Choosing among crystals of space group P-62m by elastic constant C11

The task is to find, among 9 crystals of space group P-62m, a crystal whose elastic constant C11 is 405.43 GPa. A deviation of 8.00 GPa is allowed. The calculations use PET-OMat-S in UPET 0.3.1, one crystal after another. Earlier calculations give the mean nearest-neighbour distance of each candidate. They are listed below.

| candidate | mean nearest-neighbour distance (Å) |
|---|---|
| TiWGe | 2.61 |
| VPtSi | 2.45 |
| Cs3NbAl2Ge3 | 3.03 |
| LiMgP | 2.56 |
| CaLiP | 2.76 |
| Zr3Co3SiGe2 | 2.54 |
| CuPdP | 2.40 |
| Co2NiIrAs2 | 2.36 |
| TaC | 2.15 |

What do earlier results tell us? For crystals of space group P-62m, the elastic constant C11 is mostly lower when the mean nearest-neighbour distance is larger. We pick candidates with this in mind. We start with Zr3Co3SiGe2. The result is 226.75 GPa. The value is below the target. The next candidate should have a smaller mean nearest-neighbour distance. We take Co2NiIrAs2, whose mean nearest-neighbour distance is 2.36 Å. The result is 225.79 GPa. The value for Co2NiIrAs2 went away from the target. The mean nearest-neighbour distance is clearly not the only factor. The search continues. We are too low. A crystal with a smaller mean nearest-neighbour distance should help. TaC has 2.15 Å and gives 400.75 GPa. This is the crystal sought. We found it after three runs.